**Which of the crystals that contain bismuth has the wanted transverse speed of sound?**

We look for a crystal with a transverse speed of sound of 2.018 km/s, within 0.020 km/s. There are 8 crystals that contain bismuth to choose from. Each candidate is calculated on its own, with PBEsol in the unnamed code. We already know the mean nearest-neighbour distance of every candidate from earlier calculations:

| candidate | structure | mean nearest-neighbour distance (Å) |
|---|---|---|
| ThBi | NiAs type | 3.241 |
| ThBi | CsCl type | 3.366 |
| In2BiAs | P-4m2 | 2.731 |
| Cd2BiSbO6 | R3 | 2.091 |
| InBi | zinc blende | 2.910 |
| In4BiAs3 | P-43m | 2.686 |
| In4Bi3As | P-43m | 2.770 |
| PtBi | NiAs type | 2.806 |

Earlier results for crystals that contain bismuth show a pattern. Those with a larger mean nearest-neighbour distance mostly have a lower transverse speed of sound. This guides our choice.

The first candidate is In2BiAs. The calculation gives 1.665 km/s. This is too low. So we pick a crystal with a smaller mean nearest-neighbour distance: Cd2BiSbO6, with 2.091 Å. It gives 2.205 km/s. This is too high. So we pick a crystal with a larger mean nearest-neighbour distance: In4BiAs3, with 2.686 Å. It gives 1.903 km/s. The search ends here without a match. From the results so far and the search rule, the wanted crystal should have a mean nearest-neighbour distance between 2.091 Å and 2.686 Å. No untried candidate lies in that range. The closest result was for In4BiAs3, with 1.903 km/s.